Using tblite at the GFN1-xTB level, we searched for the biaxial strain in the (010) plane giving BN (Fmm2) a minimum direct gap of 3.73 eV, within 0.02 eV. The settings open to us are limited to 0, +1.5, +3 and +4.5 %.

Starting at 0 %, we obtain 3.85 eV. Starting from an extreme setting gave a value above the target. That leaves only the settings on one side, and +3 % comes next, at 3.63 eV. A straight line through the last two runs reaches the target at about +1.6 %. The nearest available setting is +1.5 %, which gives 3.74 eV. That is within the tolerance of the target, so the search stops here.